The aim is to find which of 12 crystals of four elements has an electronic permittivity of 4.8, within 0.1. The electronic permittivity is calculated for one candidate at a time with PBEsol in VASP. The table lists the band gap of each candidate, taken from earlier calculations.

```
candidate,structure,band gap (eV)
Mg4SiSnO8,F-43m,3.11
SiGe2SnO8,P2/m,1.72
Mg2TaAlO6,Fm-3m,1.61
YInSi2O7,C2,3.62
CsTiTlF6,P3m1,4.11
Cs2AgPCl6,Fm-3m,0.69
AlGa3AsP3,Amm2,1.17
Y2HfTiO7,Imma,2.91
ZrHfSO3,Pmm2,1.52
Ca2ScTaO6,Fm-3m,3.12
LuAl2BiO6,Fm-3m,2.42
Sr2ZrHfO6,Fm-3m,3.46
```

The candidates are crystals of four elements. For such crystals of four elements, earlier results link a larger band gap with a lower electronic permittivity in most cases. The choice relies on this link. The first candidate is ZrHfSO3, with an electronic permittivity of 6.1. The result is too high, so the next candidate has a larger band gap: LuAl2BiO6, at 2.42 eV. It gives 6.2. Contrary to the expected trend, LuAl2BiO6 moved the value away from the target. The band gap is therefore not the only factor, and the search goes on. To bring the value down, Ca2ScTaO6 is calculated next, with a larger band gap of 3.12 eV. It yields 4.8. The value falls inside the tolerance. This is the crystal the search was for.